Which of 10 crystals that contain aluminium has a longitudinal speed of sound of 5.671 km/s, within 0.100 km/s? Calculations with MACE-MPA-0 in MACE are run for one candidate at a time. The candidates and their known mean atomic masses are listed below.

| candidate | mean atomic mass (u) |
|---|---|
| AlCd2Pd (Pm) | 89.56 |
| LuAl3 (Cu3Au type) | 63.98 |
| Al8NiRhIr2 (C222) | 63.49 |
| Al4B2As5P (Cm) | 44.59 |
| YSc2AlO6 (P-6m2) | 30.18 |
| AlGa4SbAs4 (Cm) | 72.73 |
| AlIn2SbAs2 (P3m1) | 88.04 |
| Al2GaCo3 (P4/mmm) | 50.08 |
| AlInNi2 (P4/mmm) | 64.80 |
| LuAlSe3 (C2/m) | 87.77 |

Among crystals that contain aluminium, a higher mean atomic mass mostly goes with a smaller value of the longitudinal speed of sound, according to earlier results. The search uses this relation.

AlIn2SbAs2 is calculated first. The result is 3.994 km/s. Too low a value calls for a lower mean atomic mass. The candidate LuAl3, with 63.98 u, is calculated next and gives 5.309 km/s. Drawing a straight line through the two latest results gives a mean atomic mass of roughly 57.36 u. Among those left, Al8NiRhIr2 lies nearest, at 63.49 u. It yields 4.777 km/s. Contrary to the expected trend, Al8NiRhIr2 takes the value further from the target. This shows that the mean atomic mass is not the only factor. The search continues. Since the result is too low, a candidate with a lower mean atomic mass is chosen. Al4B2As5P has a mean atomic mass of 44.59 u and gives 5.688 km/s. This crystal meets the target of 5.671 km/s within the tolerance. Four runs were needed in total.